The goal is the strain along [110] under uniaxial stress that brings the density of Ta2Cd2O7 (Fd-3m) to 8.22 g/cm³, with a tolerance of 0.01 g/cm³. The runs use PBEsol in GPAW. Only the settings 0, +1, +2 and +3 % are available for runs.

A first run at 0 % returns 8.29 g/cm³. Because stretching a crystal usually lowers its density, a result that is too high points to +2 % as the next setting. That run gives 8.22 g/cm³. This value falls within the tolerance, and the search concludes.